The task is to find the strain along [0001] under uniaxial stress that brings the volume per atom of MgPb2TeSe2 (P-3m1) to 28.261 Å³ within 0.010 Å³. I use PET-MAD-S 1.6 in UPET for each run. The settings available to me are 0, +0.8, +1.6 and +2.4 %, and nothing in between.

Starting at 0 %, I get 28.126 Å³.

The result is too low. I know that stretching a crystal usually gives it more volume, so the next setting is +0.8 %. It gives 28.192 Å³.

A straight line through the last two runs reaches the target at about +1.64 %. The nearest available setting is +1.6 %, which gives 28.260 Å³.

With this I have met the target of 28.261 Å³ after three runs.